# On the cohesive energy of crystals of two elements and the search for a target value

Among 10 crystals of two elements, we seek one with a cohesive energy of 3.5 eV/atom within 0.1 eV/atom. The cohesive energy is calculated for one candidate at a time with Hartree-Fock in VASP 6.6.1. The crystal structures entering these calculations had been optimized with r2SCAN+rVV10. The candidates and their known mean atomic mass are listed as follows.

| candidate | structure | mean atomic mass (u) |
|---|---|---|
| BN | zinc blende | 12.4 |
| BN | P-6m2 | 12.4 |
| SrO | P4/nmm | 51.8 |
| PbO | P4/nmm | 111.6 |
| CO2 | Cmce | 14.7 |
| PbS | P4/nmm | 119.6 |
| CO2 | rutile | 14.7 |
| BeC2 | rutile | 11.0 |
| BP | P6_3/mmc | 20.9 |
| BN | Fmm2 | 12.4 |

Among crystals of two elements, previous calculations indicate that a higher mean atomic mass generally accompanies a lower cohesive energy, and the selection is made accordingly.

The search starts with PbS, which gives 1.6 eV/atom.

The result being too low, the search proceeds to BP, whose mean atomic mass of 20.9 u is lower. It returns 3.1 eV/atom.

The value lies below the target. The next candidate, BeC2, has a lower mean atomic mass of 11.0 u and gives 3.8 eV/atom.

The result being too high, the search proceeds to CO2 (Cmce), whose mean atomic mass of 14.7 u is higher. It returns 3.5 eV/atom.

Accordingly, this is the crystal in question, and the search ends here.